## Biaxial strain in the (001) plane as a handle on the density of SiO2 (I-42d)

The task is to find the biaxial strain in the (001) plane that brings the density of SiO2 (I-42d) to 2.07 g/cm³, within 0.01 g/cm³, using CHGNet 0.3.0 in the chgnet package. Here the choice is fixed in advance: a run is possible at -2, -1, 0, +1 and +2 % and at no other setting.

Our first run is at 0 %, and it returns 2.10 g/cm³. Here is the reasoning. The value is too high, and stretching a crystal usually lowers its density. Following that, we pick +2 % and get 2.04 g/cm³. If the change were linear, the target would be at about +1.0 %. Nearest to that is +1 %, and the run there gives 2.07 g/cm³. So we are within the tolerance of the target and can stop here.